The maximum zone-centre phonon frequency without LO shift was to come to 503 cm⁻¹, within 20 cm⁻¹, for one of 13 crystals of two elements. The candidates were calculated singly with WC in SIESTA. The candidates, with their volume per atom from earlier calculations, were as follows.

\begin{tabular}{lrr}
\hline
candidate & structure & volume per atom (Å³) \\
\hline
RuSe2 & rutile & 20.38 \\
Li2Lu & cubic Laves & 21.61 \\
RuS2 & rutile & 17.20 \\
HfO2 & P4\_2/mnm & 12.41 \\
WMo & Cmmm & 15.69 \\
Si3Bi4 & P-43m & 31.07 \\
NiAu3 & Cu3Au type & 15.54 \\
MgF2 & rutile & 11.14 \\
In3Pb & Cmmm & 27.29 \\
SnO2 & rutile & 12.58 \\
RuO2 & rutile & 10.38 \\
SiSn & wurtzite & 27.37 \\
NbMo4 & Fmmm & 15.88 \\
\hline
\end{tabular}

The candidates were ordered using earlier results for crystals of two elements: in those, a larger volume per atom mostly meant a lower maximum zone-centre phonon frequency without LO shift.

The calculation for HfO2, taken first, gave 803 cm⁻¹.

Being too high, the result pointed to a larger volume per atom. RuSe2 (20.38 Å³) was calculated next and gave 296 cm⁻¹.

A straight line through the last two results put the target at a volume per atom of about 17.13 Å³. Of the candidates left, RuS2 came nearest, at 17.20 Å³, and gave 489 cm⁻¹.

That result was within the tolerance, and the search among the crystals ended with this one.